We searched among 11 crystals of space group P-4m2 that contain phosphorus for one with a transverse speed of sound of 3.35 km/s, within 0.20 km/s, calculating the transverse speed of sound with LDA in SIESTA for one candidate at a time. As a guide to the search, the table below lists the mean atomic mass of each candidate, which is already known.

```
candidate   mean atomic mass (u)
InBP2                       46.9
GaAlP2                      39.7
Al2AsP                      40.0
Ga2AsP                      61.3
LiIn3P2Te2                  83.6
B2AsP                       31.9
In3AuP2Te2                 107.3
In3CuP2Te2                  90.6
B2PN                        16.7
In2AsP                      83.9
In2BiP                     117.4
```

For crystals of space group P-4m2 that contain phosphorus, a higher mean atomic mass has mostly been found alongside a lower transverse speed of sound in earlier results, which informed the order in which candidates were examined.

The initial calculation, for LiIn3P2Te2, gives 1.81 km/s.

The value falls short of the target, and we therefore selected Ga2AsP, whose mean atomic mass of 61.3 u is lower. Its calculation gives 3.21 km/s.

With agreement within the tolerance, this crystal is the one sought, found after two runs.